## Finding the strain along [0001] under uniaxial stress that gives InAlN2 (P3m1) a chosen transverse strain

For InAlN2 (P3m1), the question is which strain along [0001] under uniaxial stress gives a transverse strain of 0.40 % within 0.04 %. It is answered with r2SCAN calculations, run in VASP. Runs are possible at -1.5, -0.75, +0.75 and +1.5 %, and not at any setting in between.

The first run, at +0.75 %, gives −0.19 %.

It is known that a crystal that is stretched in one direction usually shrinks across it. As the value obtained so far is too low, the search moves to −1.5 %, and the result there is 0.40 %. The result lies within the tolerance, and the search stops here.